Search among 11 crystals of four elements for a minimum direct gap of 1.984 eV, within 0.100 eV. Method: PBEsol in CP2K, one candidate per run.

Earlier calculations give the following values of mean nearest-neighbour distance for the candidates.

\begin{tabular}{lrr}
\hline
candidate & structure & mean nearest-neighbour distance (Å) \\
\hline
CaTaNO2 & P4/mmm & 2.1449 \\
AgCNO & R3m & 1.4909 \\
CsCSN & Pnma & 1.8033 \\
ZrHfSe2S2 & C2 & 2.4310 \\
Si2GeSnO8 & Imm2 & 1.8143 \\
Al2Ga2InAs5 & Cm & 2.4892 \\
NaMgCuTe2 & P-4m2 & 2.8179 \\
Zn2CdHgS4 & P3m1 & 2.3833 \\
Hf2SiPbO8 & P2 & 1.9148 \\
CaGaSiH & P3m1 & 2.0749 \\
Ca2ZrHfO6 & I4/m & 2.1357 \\
\hline
\end{tabular}

Earlier results for crystals of four elements show that those with a larger mean nearest-neighbour distance mostly have a smaller minimum direct gap. This guides the choice of candidates.

Candidate 1, ZrHfSe2S2: minimum direct gap 1.855 eV. That is too low. Next comes a crystal with a smaller mean nearest-neighbour distance: Zn2CdHgS4, at 2.3833 Å. It gives 0.589 eV. For Zn2CdHgS4 the result moved the wrong way. This shows that mean nearest-neighbour distance alone does not determine the outcome. The search continues. To bring the value up, the next candidate needed a smaller mean nearest-neighbour distance, so I took Hf2SiPbO8 (1.9148 Å), which gave 2.023 eV. This is the crystal that was sought. The search ends.